At which share of In replaced by Al does the density of GaIn3P4 (Pm) reach 3.489 g/cm³, within 0.090 g/cm³? We answer this with calculations using PBEsol in SIESTA. One practical point before we go on: calculations can be done only at 0, 33.3, 66.7 and 100 %.

The calculation at 0 % comes first and gives 4.599 g/cm³.

Here is what we know so far: the first run used the end of the range, and its value is too high. The remaining settings all lie on one side of it. Trying 66.7 % next, we get 3.461 g/cm³. This falls within the tolerance, so the search is finished.